# Finding a suitable maximum zone-centre phonon frequency without LO shift among crystals of space group Imm2

The question was which of 16 crystals of space group Imm2 would reach a maximum zone-centre phonon frequency without LO shift of 637.78 cm⁻¹, to within 30.00 cm⁻¹. To answer it, the maximum zone-centre phonon frequency without LO shift was calculated for one candidate after another with PET-OMat-S, using UPET. From earlier calculations, the mean nearest-neighbour distance of every candidate was already known. These values are listed below.

```
candidate,mean nearest-neighbour distance (Å)
Sc3CoB2C2,1.9191
CoPtRuSi6,2.3493
CoPdRuSi6,2.3501
ZrV2CN2,2.0699
GaIn4As2P3,2.5626
AlGa2AsN2,2.0270
AlIn4Sb4As,2.7736
Si2Ge3SnN8,1.9286
CoNi2Pt2,2.4798
Si5Ge,2.3732
AlCo2Cu2,2.4933
Ta2SeC,2.3753
GdZn2AgPt2,2.7246
MgCdHg3Te5,2.8611
In3AsP2,2.5955
CoNiRuSi6,2.3479
```

Earlier results showed a trend for crystals of space group Imm2: those with a larger mean nearest-neighbour distance mostly had a lower maximum zone-centre phonon frequency without LO shift. This guided which candidate was tried.

The first calculation was for MgCdHg3Te5, and the result was 249.79 cm⁻¹. Since the result was below the target, I moved to a smaller mean nearest-neighbour distance and took Ta2SeC (2.3753 Å). This gave 533.17 cm⁻¹. The value was too low. The next candidate therefore had a smaller mean nearest-neighbour distance: CoNiRuSi6, with 2.3479 Å, which gave 362.74 cm⁻¹. The result for CoNiRuSi6 did not follow the rule of thumb and moved away from the target. Other factors besides the mean nearest-neighbour distance must have played a part, and the search went on. Because the result was too low, the search turned to a smaller mean nearest-neighbour distance. AlGa2AsN2, with a mean nearest-neighbour distance of 2.0270 Å, gave 630.39 cm⁻¹. This was the crystal that was being looked for, so the search ended.